Goal: find, among 10 crystals of space group C2/m, a crystal with a density of 5.2 g/cm³, within 0.3 g/cm³. We run PET-OMAD-S in UPET on one candidate at a time.

We start from the mean atomic mass of each candidate, which is already known:

| candidate | mean atomic mass (u) |
|---|---|
| Sn3Sb2Te6 | 124.1 |
| HfMo3N4 | 65.3 |
| Sc2BN3 | 23.8 |
| Nb2W2Mo | 129.9 |
| ZrTi3N4 | 36.4 |
| TaNbW2 | 160.4 |
| Zr4TeSeN4 | 62.7 |
| Ge5Sn2Te7 | 106.7 |
| NaTlSb2Te4 | 122.7 |
| Ag2Mo3 | 100.7 |

Looking at earlier results for crystals of space group C2/m, we see that a higher mean atomic mass usually comes with a higher density. That tells us where to look.

Our first calculation is for TaNbW2, and it gives 16.1 g/cm³. Since the result is above the target, we pick ZrTi3N4 with its lower mean atomic mass of 36.4 u. That gives 6.1 g/cm³. Fitting a straight line through the last two results, we'd want a mean atomic mass of roughly 25.2 u. Sc2BN3 comes closest among the rest at 23.8 u. It gives 3.9 g/cm³. If you put the results so far next to the rule that guided the search, the window for mean atomic mass is 23.8 u to 36.4 u. That's where the crystal we're after should be. The trouble is that none of the remaining candidates lands there. Our nearest result is for ZrTi3N4: 6.1 g/cm³.